Which share of Br replaced by Cl gives Rb2InAgBr6 (Fm-3m) a band gap of 0.45 eV? We accept results within 0.06 eV. The calculations use VASP with PBEsol. The available settings are 0, 50, 83.3 and 100 %. Runs at any other setting are not possible.

We start at 100 %. The result is 0.76 eV.

The first setting lies at the end of the range. Its value is too high. So the search continues on the one side that is left, with 83.3 %. This gives 0.61 eV.

By a straight line through the last two runs, the target lies near 65 %. The nearest setting is 50 %. It yields 0.33 eV.

There is no setting between 50 % and 83.3 %. The target, 0.45 eV, falls between their results, but neither is close enough. The best we can do is 50 %, which gives 0.33 eV. If the value changed linearly between the two, it would reach the target at about 64 %.